# Finding the pressure that gives CsKGe2Cl6 (P4/mmm) the wanted lattice parameter a

Goal: find the pressure at which the lattice parameter a of CsKGe2Cl6 (P4/mmm) is 5.0989 Å, give or take 0.0100 Å. The calculations are done with PBEsol in VASP. Runs can only be done at the following settings: 0, 1.5, 3 and 6 GPa.

At 3 GPa, the first calculation gives 5.0397 Å. Given that pressure usually shortens the lattice parameters, and with the last value too low, the search moves on to 1.5 GPa. That run gives 5.1033 Å. The target of 5.0989 Å is met within the tolerance, and the search ends here.